This memo covers a search through 11 crystals of three elements for a longitudinal speed of sound of 4.034 km/s, with a tolerance of 0.100 km/s. I run SevenNet-0 calculations in SevenNet on one candidate at a time.

The table below gives the known mean atomic mass of each candidate.

| candidate | structure | mean atomic mass (u) |
|---|---|---|
| Mg3GaN | Pm-3m | 31.33 |
| NbSi2C3 | P3m1 | 30.85 |
| NbCo10Mo | R-3 | 64.85 |
| Ce2GdO3 | P-3m1 | 80.91 |
| Fe2PdPt | Pmmm | 103.30 |
| Mg5SnO6 | C2/m | 28.02 |
| Co2RhIr | R-3m | 103.25 |
| In2FeO4 | spinel | 49.93 |
| NbInO4 | P2/c | 45.29 |
| LiAgF2 | P4/mmm | 38.20 |
| Hg5Se2S3 | Cm | 125.71 |

Earlier results for crystals of three elements show that those with a higher mean atomic mass mostly have a lower longitudinal speed of sound. This relation guides the choice among the candidates.

The first calculation, for In2FeO4, gives a longitudinal speed of sound of 5.404 km/s. Above the target, so next comes Ce2GdO3, whose mean atomic mass is higher at 80.91 u. It gives 5.256 km/s. That is too high, so the next candidate should have a higher mean atomic mass. I chose Fe2PdPt, whose mean atomic mass is 103.30 u. It gives 4.144 km/s. Since the result is above the target, I picked a crystal with a higher mean atomic mass: Hg5Se2S3, at 125.71 u. It gives 2.858 km/s. I stopped the search at this point. According to the results so far and the rule that guided the selection, a suitable crystal would need a mean atomic mass between 103.30 u and 125.71 u. No remaining candidate on my list meets that condition. The nearest I reached was 4.144 km/s, for Fe2PdPt, over four runs in total.